### Identifying a crystal of specified transverse speed of sound among crystals of space group Fm-3m

This search examines 10 crystals of space group Fm-3m for a transverse speed of sound of 2.7 km/s, with a tolerance of 0.1 km/s. Each candidate is calculated individually with PET-OMat-S, using UPET 0.3.1.

The table below lists the mean nearest-neighbour distance of the candidates, taken from earlier calculations.

```
candidate  mean nearest-neighbour distance (Å)
Li6MnCl8                                2.5575
Nd2AlFeO6                               2.0410
HfCoF6                                  2.0091
Au7Mo                                   2.9383
Ti2SnPbO6                               2.1441
BaSrZr2O6                               2.2767
Na6MnCl8                                2.7088
La2FeCoO6                               2.0753
K6MnCl8                                 2.8858
CoWPb2O6                                2.1458
```

The choice of candidates is guided by earlier results for crystals of space group Fm-3m, in which a larger mean nearest-neighbour distance mostly accompanies a lower transverse speed of sound.

CoWPb2O6 is calculated first. Its transverse speed of sound is 2.2 km/s. This is too low, so a crystal with a smaller mean nearest-neighbour distance is taken next. The choice is HfCoF6, with a mean nearest-neighbour distance of 2.0091 Å, and it gives 2.7 km/s. It is thus the crystal that was sought, and the search ends here.